We sought the number of layers at which the minimum direct gap of GeS (Pnma) reaches 1.818 eV, within 0.020 eV, using rVV10 calculations in Quantum ESPRESSO 7.5. Within this study, runs can be made at 1, 2, 3 and 5 layers and at no other setting.

The first run, at 3 layers, gives 1.498 eV. Being too low, the result alone does not indicate the way to go, so we tried 2 layers next and obtained 1.567 eV.

The last step went in the right direction but not far enough, so we continued to 1 layer, which gives 1.821 eV. The result agrees with the target of 1.818 eV within the tolerance, so the search stopped here.